The question is which of 11 crystals of space group C2/m has a density of 8.730 g/cm³, within 0.300 g/cm³. The density is calculated with PBE in the unnamed plane-wave code, for one candidate at a time. The candidates and their known values of mean atomic mass are shown below.

| candidate | mean atomic mass (u) |
|---|---|
| Cd3Hg2O5 | 81.84 |
| CaPb2F6 | 63.16 |
| Na3AlO3 | 20.56 |
| Si3GeO8 | 23.74 |
| Al4B3Sb | 32.76 |
| Si2F3 | 22.63 |
| Cu | 63.55 |
| B2As | 32.18 |
| Sb | 121.76 |
| CaB | 25.44 |
| Hf2TaN4 | 84.85 |

Among crystals of space group C2/m, the mean atomic mass and the density mostly rise together. So a higher mean atomic mass points to a higher density. This guides the next choice. Al4B3Sb is the first candidate. Its density is 3.960 g/cm³. The value is too low. So the search moves to a higher mean atomic mass. The next candidate is Hf2TaN4 (84.85 u), which gives 11.207 g/cm³. A linear estimate from the last two results places the target near a mean atomic mass of 67.05 u. The closest remaining candidate is Cu (63.55 u). It gives 8.786 g/cm³. This is the crystal that was looked for. The search ends here.